### A worked search: density across crystals of space group Pmm2

In this example we search 10 crystals of space group Pmm2 for one with a density of 8.6 g/cm³, within 0.5 g/cm³. Each candidate's density is calculated in turn with PET-OMat-S in UPET.

Before we start, here is the mean atomic mass of each candidate, which is known in advance.

| candidate | mean atomic mass (u) |
|---|---|
| Ga2InAuSb4 | 117.3 |
| Al5GaAs5P | 50.9 |
| Al5GaP6 | 32.5 |
| Ga2In3Pt3 | 133.6 |
| HfTiW2O10 | 53.9 |
| In4Ni6CuPd | 81.8 |
| InTlPt10AsP | 169.7 |
| FeCo2Pt | 92.2 |
| CoIrW5Mo | 158.3 |
| FeCo3Ni3Ru | 63.7 |

Among crystals of space group Pmm2, a higher mean atomic mass has mostly gone with a higher density in earlier results, and this helps us decide what to try next.

Our first calculation is for Al5GaAs5P, and it gives 3.7 g/cm³.

The result is below the target, so the next candidate should have a higher mean atomic mass. We choose FeCo2Pt, with 92.2 u, and get 12.3 g/cm³.

Fitting a straight line to the last two results, we expect the target near a mean atomic mass of 74.4 u. We try In4Ni6CuPd, the nearest remaining candidate at 81.8 u, and get 8.3 g/cm³.

This is within the tolerance, so this crystal is the one we were looking for.